The task is to pick from 12 crystals that contain nickel the one whose density is 7.102 g/cm³, to within 0.300 g/cm³. Each candidate in turn is calculated with rev-vdW-DF2, using CP2K.

The candidates and their known mean atomic mass are as follows.

```
candidate   structure  mean atomic mass (u)
CoNiPt2Si4         Pm                    78
V2CoNiSi8         R3m                    37
NiCu2          I4/mmm                    62
NiRu3            Pmmm                    90
NiHg4           Im-3m                   172
Li2NiO2          Immm                    21
NiPtO4           C2/m                    53
NiRu3            Pmm2                    90
La2CoNi           R3m                    99
Ni7PtSi8           Cm                    52
Ni2SiGe        Pmc2_1                    55
Al2Ni       CdI2 type                    38
```

A guide for crystals that contain nickel: when the mean atomic mass is higher, the density is mostly higher. Earlier results show this.

We start with NiRu3 (Pmm2), which gives 11.549 g/cm³. Since the value is too high, the next candidate has a lower mean atomic mass. That is V2CoNiSi8, with 37 u. Its result is 4.371 g/cm³. Assuming a straight line through the last two results, the target lies at a mean atomic mass of about 57 u. We pick Ni2SiGe, whose mean atomic mass of 55 u is closest, and get 6.980 g/cm³. This crystal fits. No further candidate is needed.